Sought here is the biaxial strain in the (001) plane that gives Al2GaBP4 (Pm) a density of 2.86 g/cm³ within 0.01 g/cm³. The values come from MACE-MPA-0 in MACE 0.3.16. At settings other than -2, -1, 0, +1 and +2 %, no runs can be done.

Starting at +1 % yields 2.88 g/cm³. Next is +2 %, chosen because stretching a crystal usually lowers its density and the value so far is too high. It gives 2.86 g/cm³. The target of 2.86 g/cm³ is met within the tolerance, and the search is complete after two runs.